For FeNiBi2 (Cmmm), the task is to find the strain along [100] under uniaxial stress at which the transverse strain comes to -0.922 %, give or take 0.100 %. The runs were done with MACE-MPA-0 in MACE. Keep in mind that we can only run the calculations at -2.4, -1.2, +1.2 and +2.4 %, so the answer has to be one of those settings.

At +1.2 %, the starting point, the result is -0.501 %. The current result is too high, and a crystal that is stretched in one direction usually shrinks across it. Putting those two together, the next setting to try was +2.4 %. It gave -0.982 %. That is close enough to -0.922 %, so no further runs were needed. By interpolation between the runs, the setting for exactly -0.922 % is about +2.25 %.